Search over biaxial strain in the (0001) plane for a target maximum zone-centre phonon frequency without LO shift of TiSiC2 (P6_3mc)

The target is a maximum zone-centre phonon frequency without LO shift of 814.69 cm⁻¹ for TiSiC2 (P6_3mc), with a tolerance of 1.00 cm⁻¹. The setting varied is biaxial strain in the (0001) plane, and each point is calculated with PET-MAD-S 1.6 in UPET 0.3.1. Runs are restricted to -1.5, 0, +1.5 and +3 %, with no intermediate settings possible.

We start at 0 % and obtain 820.12 cm⁻¹.

This is too high, and one run does not show which way to go. A second run at -1.5 % gives 833.12 cm⁻¹.

The change was in the wrong direction. A run at +1.5 %, on the opposite side, yields 814.34 cm⁻¹.

The tolerance is met, and the search concludes.